Finding the share of O replaced by S at which MgAl2O4 (Cmcm) reaches a target gap between filled and empty levels

Target: a gap between filled and empty levels of 5.1 eV for MgAl2O4 (Cmcm), with a tolerance of 0.1 eV. We vary the share of O replaced by S and calculate each case with PBEsol in the unnamed code. Any run has to use one of 0, 2.5, 4.17 and 6.25 %. Settings in between are not available.

The first run, at 4.17 %, gives 4.3 eV. The value falls short, but one run gives no direction. At 0 % we get 5.1 eV. That is inside the tolerance. No further runs are needed.